# Which of the crystals that contain magnesium has the formation energy we want

So we have 11 crystals that contain magnesium to pick from. Target formation energy: −1.34 eV/atom, tolerance 0.05 eV/atom. Calculations are LDA in Quantum ESPRESSO, one crystal at a time.

For each candidate we already know the mean atomic mass. Here it is:

| candidate | structure | mean atomic mass (u) |
|---|---|---|
| MgTiSnO5 | Cmc2_1 | 33.9 |
| LaMg2 | P6_3/mmc | 62.5 |
| MgRu | WC type | 62.7 |
| MgZn3CdS5 | R3m | 49.3 |
| Mg2Sn | P-62m | 55.8 |
| MgZn5S6 | P3m1 | 45.3 |
| MgZnHgTe3 | P3m1 | 112.2 |
| MgPb2S3 | P-3m1 | 89.1 |
| Mg4Te3Se | Cm | 69.9 |
| Mg3ZnS4 | P4/mmm | 33.3 |
| Mg2CdHg2Te3S2 | Cm | 100.9 |

Earlier results on crystals that contain magnesium tell us something. Mean atomic masses and formation energies mostly rise together there. A higher mean atomic mass points to a higher formation energy. That guides the search. The first run is MgPb2S3, and it gives −0.89 eV/atom. The value is too high, so we move to a lower mean atomic mass. We take Mg4Te3Se (69.9 u) and get −0.93 eV/atom. Too high. So next we want a lower mean atomic mass. That's Mg2Sn, at 55.8 u. It gives −0.10 eV/atom. The result for Mg2Sn moved away from the target. That goes against the rule of thumb. So the mean atomic mass isn't all that counts. We keep going. Since the value is too high, the next candidate should have a lower mean atomic mass. Mg3ZnS4, with 33.3 u, gives −1.35 eV/atom. That is close enough to −1.34 eV/atom. We are done after four runs.